Among 10 films with (010) faces, we want one whose ionisation energy comes to 6.16 eV, within 0.20 eV. The calculations use HSEsol in the unnamed code, one candidate at a time. Keep in mind that the structures were first relaxed with PBEsol, and only then were the values calculated with another method.

Each candidate's band gap is known from earlier calculations, as shown in this table:

| candidate | crystal structure | film | band gap (eV) |
|---|---|---|---|
| GaIn2Sb2As(010) | Imm2 | 13.3 Å | 0.6 |
| NaLi2Sc3N3Cl3(010) | Cm | 5.0 Å | 3.1 |
| BaSrZn2S2O2(010) | Amm2 | 7.7 Å | 3.2 |
| NbAlO4(010) | Pnc2 | 4.6 Å | 5.5 |
| In2Ag3BiO6(010) | C2/m | 15.3 Å | 2.5 |
| Sc3AlN4(010) | C2/m | 7.7 Å | 1.6 |
| TiPtSi(010) | Pnma | 3.8 Å | 0.2 |
| YScN2(010) | C2/m | 8.3 Å | 1.2 |
| HfTiO4(010) | Pc | 14.8 Å | 4.6 |
| VTlO3(010) | Pbcm | 21.9 Å | 3.8 |

Earlier results for films with (010) faces show that those with a larger band gap mostly have a higher ionisation energy. We use this to guide our choice.

We start with Sc3AlN4(010). Its ionisation energy comes out as 3.96 eV. We are below the target, which points to a larger band gap. The next candidate is BaSrZn2S2O2(010), with a band gap of 3.2 eV, and it gives 5.33 eV. Following a straight line through the two latest results, we want a band gap near 4.2 eV. HfTiO4(010), with 4.6 eV, is the closest one left. It gives 8.44 eV. The linear estimate from the last two results is a band gap of about 3.6 eV. Among those left, VTlO3(010) is nearest at 3.8 eV, and its result is 7.77 eV. Here the search comes to an end without a hit. To see why, look at the range: based on what we have computed and the rule behind the search, the band gap should sit between 3.2 eV and 3.8 eV. Every candidate still left lies outside it. Of the crystals we did compute, BaSrZn2S2O2(010) came closest, with 5.33 eV.